For CoNi4Si10 (I4/mmm), we look for the biaxial strain in the (001) plane that gives a mean nearest-neighbour distance of 2.3164 Å within 0.0004 Å. Each run is a calculation with PBEsol in CP2K. Calculations can be carried out only at the following settings: -0.5, 0, +0.5 and +1 %.

The run at +1 % serves as a starting point and gives 2.3227 Å.

Because the current value is too high and stretching a crystal usually moves its atoms apart, the setting is moved accordingly. The run at 0 % gives 2.3165 Å.

The result falls within the tolerance, and the search stops after two runs.